For AlSb (zinc blende), the share of Sb replaced by P giving a bulk modulus of 77 GPa, with a tolerance of 2 GPa, was searched for. The calculations were carried out at the PBEsol level using VASP. Runs are available at 0, 25, 50, 75 and 100 % only.

A first calculation was made at 100 %, yielding 87 GPa. A value above the target was obtained in the first run, which used a setting at one end of the range. The search is therefore continued on the one remaining side, with 50 %. The result is 67 GPa. A straight line through the last two runs reaches the target at about 75 %. The nearest available setting, 75 %, was used next and gave 76 GPa. This lies within the tolerance, and the search is ended.